Among 12 crystals that contain tungsten, which one reaches a shear modulus of 96.65 GPa, within 3.00 GPa? Candidates are calculated one by one with PET-OMat-S in UPET.

Earlier calculations give the formation energy of every candidate, listed below.

| candidate | structure | formation energy (eV/atom) |
|---|---|---|
| TaW2Mo | P4/mmm | −0.0718 |
| W3Mo5N8 | C2/m | −0.4100 |
| WMo3Si4Ge4 | I4mm | −0.2286 |
| Pt2WMo5 | P-4m2 | −0.1042 |
| NbCo4Ir2W | Amm2 | −0.2522 |
| RuWN | P4/nmm | −0.1283 |
| PtWSi | Pnma | −0.2820 |
| TiNi4W | F-43m | −0.1334 |
| W4Mo3N7 | P3m1 | −0.2985 |
| Zn6WTeN8 | Pm | −0.0501 |
| TaWMoAs3 | R3 | −0.1802 |
| Al5CuWMo | P4/mmm | −0.1835 |

Earlier results for crystals that contain tungsten show that those with a higher formation energy mostly have a lower shear modulus, which helps guide the choice.

A first run on Al5CuWMo yields 100.56 GPa.

With the last result too high, TaWMoAs3 follows (formation energy −0.1802 eV/atom, which is higher), and it gives 107.86 GPa.

That moved away from the target for TaWMoAs3, so the rule based on formation energy clearly has limits. Since the result is above the target, I picked RuWN, with a higher formation energy of −0.1283 eV/atom, and got 139.24 GPa.

Against expectation, RuWN lands further from the target, which shows that formation energy isn't the only factor. To bring the value down, Zn6WTeN8 is next, as its formation energy is higher (−0.0501 eV/atom). The result is 65.04 GPa.

Drawing a straight line through the last two points, the target sits near a formation energy of −0.0834 eV/atom. The closest remaining candidate is TaW2Mo at −0.0718 eV/atom, which gives 97.30 GPa.

This crystal matches 96.65 GPa within tolerance, which ends the search.